### Search over biaxial strain in the (010) plane for a specified volume per atom of Ca3SbP (Pmm2)

This entry records a search for the biaxial strain in the (010) plane at which Ca3SbP (Pmm2) has a volume per atom of 33.29 Å³, to within 0.05 Å³. All runs use PBEsol in VASP. Only the settings -2.25, -1.5, -0.75 and 0 % were available for the calculations.

Starting at 0 %, the calculation yielded 33.68 Å³.
Given that stretching a crystal usually gives it more volume, a value that is too high indicates on which side the next setting should lie. Accordingly, -1.5 % was chosen and gave 32.97 Å³.
A linear estimate from the last two results places the target near -0.82 %. The run at -0.75 %, the closest setting available, gave 33.32 Å³.
This result falls within the accepted tolerance around the target of 33.29 Å³. No further setting was tested.

The runs described above are listed below in the order in which they were carried out.

```json
[
  {"strain (%)": 0, "volume per atom (Å³)": 33.68},
  {"strain (%)": -1.5, "volume per atom (Å³)": 32.97},
  {"strain (%)": -0.75, "volume per atom (Å³)": 33.32}
]
```